### A screen of crystals that contain tellurium for a chosen formation energy

Among 11 crystals that contain tellurium, we searched for one with a formation energy of -0.7050 eV/atom, within 0.0200 eV/atom, calculating the formation energy with WC in GPAW for one candidate at a time. The table below gives the known mean atomic mass of each candidate.

| candidate | structure | mean atomic mass (u) |
|---|---|---|
| Na2Cu2TeSe | P4mm | 63 |
| AlGa3Te2S4 | Cm | 62 |
| CdPbTe2 | Pmn2_1 | 144 |
| Zn2TeSe | Pmc2_1 | 84 |
| PbTe | rock salt | 167 |
| BaTeO3 | P2_1/m | 63 |
| PbTe | CsCl type | 167 |
| Pb3TeSeS | P3m1 | 143 |
| HgPbTe2 | P6_3mc | 166 |
| AlGaTeS2 | Cc | 58 |
| OsTeSe | Pmn2_1 | 132 |

Previous results on crystals that contain tellurium showed the mean atomic mass and the formation energy mostly rising together, those with a higher mean atomic mass having a higher formation energy. This guided the search. The first candidate was PbTe (rock salt), with a calculated formation energy of -0.3673 eV/atom. The result exceeded the target, so a candidate with a lower mean atomic mass was calculated next. For OsTeSe, with 132 u, the result was -0.1542 eV/atom. The calculation for OsTeSe departed from the rule of thumb and moved the result away from the target, showing that more than the mean atomic mass mattered. We continued the search. As the result was too high, Zn2TeSe followed, with a lower mean atomic mass of 84 u. It gave -0.5197 eV/atom. As the result was too high, Na2Cu2TeSe followed, with a lower mean atomic mass of 63 u. It gave -0.5220 eV/atom. To lower the result, we selected AlGaTeS2, whose mean atomic mass of 58 u was lower, and obtained -0.7168 eV/atom. The result met the target of -0.7050 eV/atom within the tolerance, and this crystal was taken as the one sought.